Task: find which of 14 crystals that contain zinc had a minimum direct gap of 2.80 eV, within 0.09 eV. The minimum direct gap was calculated with PBEsol in VASP, one candidate at a time.

Before the runs, the mean atomic mass of all candidates was available, as follows.

\begin{tabular}{lrr}
\hline
candidate & structure & mean atomic mass (u) \\
\hline
ZnAl3GaCdO8 & R3m & 33 \\
K6ZnS4 & P6\_3mc & 39 \\
NaScZn4N4 & P2/m & 39 \\
Zn2CdSe3 & I-4m2 & 80 \\
ZnCd3HgSe5 & Cm & 100 \\
Zn6Cd2TeSeS6 & Pm & 64 \\
Zn2InPN4 & I-4 & 42 \\
Li2ZnSiS4 & Pmn2\_1 & 29 \\
Zn6Te5S & P31m & 89 \\
NaZnP & half-Heusler & 40 \\
Zn3TeSeS & Imm2 & 72 \\
Zn5HgTe6 & Pm & 108 \\
Mg2Zn2Te3Se & Pm & 80 \\
Ta2ZnO6 & C2 & 58 \\
\hline
\end{tabular}

Among crystals that contain zinc, a higher mean atomic mass had mostly gone with a smaller minimum direct gap in earlier results. The search was steered by this.

First candidate: Zn5HgTe6. Its minimum direct gap came out as 0.72 eV.

To bring the value up toward the target, a lower mean atomic mass was tried: Zn6Cd2TeSeS6, at 64 u, which gave 0.55 eV.

For Zn6Cd2TeSeS6, the result moved away from the target, against the expected trend. The mean atomic mass alone did not settle it. The search was continued. Result too low. Moved to a lower mean atomic mass with ZnAl3GaCdO8 (33 u): 2.82 eV.

Its result lay within the tolerance, so this was the crystal looked for. The search ended after three runs.